This search fixes the biaxial strain in the (0001) plane for which PtSn (NiAs type) reaches a mean nearest-neighbour distance of 2.7421 Å, give or take 0.0020 Å. Calculations: PBE, CP2K. The only settings we can calculate are -3.6, -2.4, -1.2 and 0 %.

We begin with 0 %, which yields 2.7788 Å. So far the value is too high, and stretching a crystal usually moves its atoms apart. This points to -2.4 % as the next setting. It gives 2.7584 Å. We fit a straight line to the last two runs, which hits the target near -4.3 %. The run at -3.6 %, closest to that, gives 2.7419 Å. The result falls within the tolerance, and the search ends.